The aim here is to find the pressure that gives AlBN2 (P-6m2) a volume per atom of 11.524 Å³ within 0.060 Å³. All calculations were done with r2SCAN+D3(BJ) in GPAW 26.7.0. Only 0, 1, 2 and 4 GPa can be used as settings.

I started at 1 GPa, which gives 11.838 Å³.
The value so far is too high. Since pressure lowers the volume per atom, I moved to 4 GPa, which gave 11.076 Å³.
A linear estimate from the last two points gives about 2.2 GPa, so I chose the nearest available setting, 2 GPa. This yields 11.547 Å³.
This falls within the tolerance, which ends the search after three runs.